### A screen of crystals that contain osmium by Fermi velocity

In this part we want to find which of 10 crystals that contain osmium has a Fermi velocity of 5.55 ×10⁵ m/s, within 0.10 ×10⁵ m/s. The Fermi velocity is calculated for one candidate at a time with PBE in SIESTA. Here are the volumes per atom of all the candidates, as found in earlier calculations.

```
candidate	structure	volume per atom (Å³)
Pt2Os	Immm	15.07
LuYCuOs	F-43m	19.45
OsO3	ReO3 type	13.37
Al2RhOs	Heusler	13.71
LuYAgOs	F-43m	20.74
ZrOs	CsCl type	17.73
LuYMgOs	F-43m	21.41
LuYAuOs	F-43m	20.61
TiOs	CsCl type	14.90
LuYZnOs	F-43m	20.08
```

For crystals that contain osmium, a larger volume per atom usually goes along with a lower Fermi velocity, based on earlier results. This helped us choose the next candidate.

First we calculated LuYMgOs: 4.45 ×10⁵ m/s. Since this is too low, the next candidate should have a smaller volume per atom. We chose LuYCuOs (19.45 Å³) and got 5.62 ×10⁵ m/s. This crystal fits the target of 5.55 ×10⁵ m/s, and the search ends after two runs.